Our aim is a Fermi velocity of 2.27 ×10⁵ m/s for Y2C (R-3m), within 0.01 ×10⁵ m/s. The setting to vary is the biaxial strain in the (0001) plane, and each run is a PBE calculation in Quantum ESPRESSO 7.5. Runs can be done at -3, -2, -1 and 0 %, but not at any setting in between or beyond.

Our starting point is 0 %, which gives 2.19 ×10⁵ m/s. The first run used the setting at one end of the range, and its value came out too low. That leaves only settings on one side, so the next run uses -2 %. It gives 2.35 ×10⁵ m/s.

From a straight line through the two latest results, the target should be reached at about -1.0 %. Running at -1 %, the nearest option, gives 2.27 ×10⁵ m/s. This result is close enough, so no further runs are needed.